This workflow searches 11 crystals that contain zinc for one whose density equals 5.570 g/cm³ to within 0.080 g/cm³, calculating candidates one after another with r2SCAN+D3(BJ) in GPAW 26.7.0.

The table below gives the mean atomic mass of each candidate, which is available before the search begins.

| candidate | structure | mean atomic mass (u) |
|---|---|---|
| LiZnP | half-Heusler | 34.43 |
| ZnCdSeS | P3m1 | 72.21 |
| Zn4TeS3 | Amm2 | 60.66 |
| ZnCdTe2 | P3m1 | 108.25 |
| ZnO | P4_2/mnm | 40.69 |
| ZnPS3 | C2/m | 38.51 |
| Zn2TeSe | P3m1 | 84.33 |
| Zn4TeSe2S | Pm | 72.39 |
| ZnBr2 | R-3m | 75.06 |
| ZnO | zinc blende | 40.69 |
| ZnHgSe2 | P6_3mc | 105.98 |

In earlier results for crystals that contain zinc, crystals whose mean atomic mass is higher mostly have a density that is higher, which serves as a guide for the selection. The first calculation, for ZnCdSeS, yields 5.107 g/cm³. The result falls short of the target, so the search moves to ZnBr2, whose mean atomic mass of 75.06 u is higher. It gives 4.971 g/cm³. The result for ZnBr2 moved away from the target, against the rule of thumb, which shows that mean atomic mass is not all that matters. The search continues. Since the result lies below the target, a crystal with a higher mean atomic mass is taken next: Zn2TeSe, at 84.33 u, which gives 5.597 g/cm³. With this value the crystal meets the requirement, and no further candidates need to be calculated.